The aim is to determine the biaxial strain in the (0001) plane for which Si5Sn (P3m1) attains a strain normal to the plane of 0.591 %, within a tolerance of 0.100 %. The calculations are carried out in VASP with PBEsol. Calculations are available only at the following settings: -2.4, -1.2, +1.2 and +2.4 %.

The search begins at +1.2 %, where the result is −0.532 %.

So far the result is too low. It is known that a crystal that is stretched in a plane usually gets thinner across it. The search therefore moves to −1.2 %, which yields 0.564 %.

The deviation from the target is within the tolerance, and the search stops here.